## Worked solution: a target effective electron mass among crystals that contain indium

I want to find, among 11 crystals that contain indium, one with an effective electron mass of 0.37 mₑ within 0.02 mₑ. Each candidate is calculated separately with PBEsol in VASP. From earlier calculations, the candidates have the following band gaps.

\begin{tabular}{lr}
\hline
candidate & band gap (eV) \\
\hline
ScAlIn2N4 (R3m) & 1.531 \\
Al2Ga2InSb5 (C2) & 0.500 \\
Sc2Al3InN6 (P31m) & 2.617 \\
MgAlInO4 (Imma) & 2.633 \\
AlIn5Ag6O12 (P-31m) & 0.452 \\
Al3In2P5 (Imm2) & 1.458 \\
Li6InAuS4 (R-3) & 1.304 \\
Al5Ga2InSb2As6 (Pm) & 0.551 \\
Na2ScInF6 (Fm-3m) & 2.408 \\
ScInBi2O6 (R-3) & 2.651 \\
AlIn3S4 (Pm) & 1.229 \\
\hline
\end{tabular}

Among crystals that contain indium, a larger band gap has mostly gone with a larger effective electron mass in earlier results, and this guides my choice. First I calculate AlIn5Ag6O12: 0.32 mₑ. Too low. I move to a larger band gap and choose Al5Ga2InSb2As6 (0.551 eV), which gives 0.07 mₑ. With Al5Ga2InSb2As6 I went further from the target, contrary to the rule of thumb. The band gap alone does not decide the matter, and I go on. To bring the value up I need a larger band gap, so I calculate ScAlIn2N4 (1.531 eV) and find 0.37 mₑ. This crystal is the answer, and I need no further candidates.